Calculations with PBEsol in VASP determine the biaxial strain in the (001) plane at which C (diamond) has a volume per atom of 5.43 Å³, to within 0.01 Å³. The available settings are limited to -3, -2, -1 and 0 %.

At 0 % the result is 5.62 Å³.

Stretching a crystal usually gives it more volume. With the value too high, the next run uses -2 % and gives 5.43 Å³. This is within tolerance. The search ends.